The target is a shear modulus of 22.40 GPa with a tolerance of 1.00 GPa, among 13 crystals that contain europium. Calculations use MACE-MPA-0 in MACE, one candidate at a time.

From earlier calculations, the candidates have the following formation energies:

```
candidate	structure	formation energy (eV/atom)
EuAgPdAs2	P4/nmm	-0.6829
CaEu	WC type	0.0037
NaEuGa6	P4/mmm	-0.2039
Eu2TeO	R-3m	-2.0663
EuGaRu2As	I4mm	-0.5606
Eu3Zn6AsP5	P31m	-0.7373
EuZnCdP2	P3m1	-0.6566
LaEuO3	P3m1	-3.2249
Eu3Zn6As4P2	C2/m	-0.7126
EuZn2SeC	P3m1	-0.2264
EuLu3Cd2Hg2	P-4m2	-0.3818
KEuAl2Au2	Cm	-0.3480
EuTi2PbO6	P4/mmm	-2.8778
```

Earlier calculations on crystals that contain europium show formation energies and shear moduli mostly moving in opposite directions: a higher formation energy tends to come with a lower shear modulus. The search relies on this.

We begin with CaEu. Its shear modulus comes out as 9.76 GPa.

The result lies below the target. A crystal with a lower formation energy comes next, EuZnCdP2 (−0.6566 eV/atom), and gives 30.56 GPa.

A linear estimate from the last two results places the target near a formation energy of −0.3976 eV/atom. The closest candidate left is EuLu3Cd2Hg2, at −0.3818 eV/atom, which yields 26.52 GPa.

A straight line through the two latest results reaches the target at a formation energy near −0.1016 eV/atom. NaEuGa6 has the closest formation energy of the remaining crystals, −0.2039 eV/atom, and yields 22.00 GPa.

That matches the target of 22.40 GPa, and the search among the crystals stops here.